Pressure and the volume per atom of Nb5CN4 (R-3m)

The target was a volume per atom of 10.69 Å³, within 0.03 Å³, for Nb5CN4 (R-3m), to be reached by choosing the pressure. The calculations were done with r2SCAN in the unnamed plane-wave code. The calculations could be set up only at the following settings: 0, 5, 10 and 20 GPa.

The starting point was 20 GPa, where the value came out as 10.27 Å³.

At this point the result was too low. It is known that pressure lowers the volume per atom, so the search moved to 5 GPa. This gave 10.70 Å³. Since this lay within the tolerance, the search was complete.